We have 12 crystals of four elements and want one whose formation energy is −1.39 eV/atom, give or take 0.10 eV/atom. The formation energy is calculated with VASP 6.6.1 at the PBE level, one crystal at a time.

Earlier calculations give the mean nearest-neighbour distance for every candidate, as shown here.

| candidate | structure | mean nearest-neighbour distance (Å) |
|---|---|---|
| K2Ba3Sr2Ca | R3m | 4.206 |
| Sr2MnFeO6 | Fm-3m | 2.088 |
| PdPtRu2Si2 | P-6m2 | 2.526 |
| HfVCo4Si4 | Cmmm | 2.345 |
| MnAlInCu | P4mm | 2.652 |
| HfTiSnN3 | P3m1 | 2.205 |
| LiFeC2O6 | R32 | 1.469 |
| LaAl2AsO6 | R32 | 1.986 |
| LiZn2InSe4 | I-42m | 2.518 |
| RbCd2Hg2As3 | P-4m2 | 2.885 |
| K2BiSbO6 | R3 | 2.171 |
| YTiTa2O8 | C2 | 1.971 |

A helpful pattern from earlier results on crystals of four elements is that a larger mean nearest-neighbour distance usually comes with a higher formation energy. We follow it when choosing.

The search starts with RbCd2Hg2As3, for which we obtain −0.07 eV/atom. We are above the target, so we go to LaAl2AsO6, whose mean nearest-neighbour distance is smaller at 1.986 Å. This gives −2.50 eV/atom. A straight line through the last two results puts the target at a mean nearest-neighbour distance of about 2.397 Å. Of the crystals left, HfVCo4Si4 comes nearest, with 2.345 Å, and it gives −0.55 eV/atom. A linear estimate from the last two results suggests a mean nearest-neighbour distance of about 2.190 Å. Among those left, HfTiSnN3 is nearest at 2.205 Å. Its result is −1.01 eV/atom. That is too high, so we pick a crystal with a smaller mean nearest-neighbour distance: Sr2MnFeO6, whose mean nearest-neighbour distance is 2.088 Å. It gives −2.11 eV/atom. We are below the target, so we go to K2BiSbO6, whose mean nearest-neighbour distance is larger at 2.171 Å. This gives −1.42 eV/atom. This is within the tolerance, so this crystal is the one we were looking for.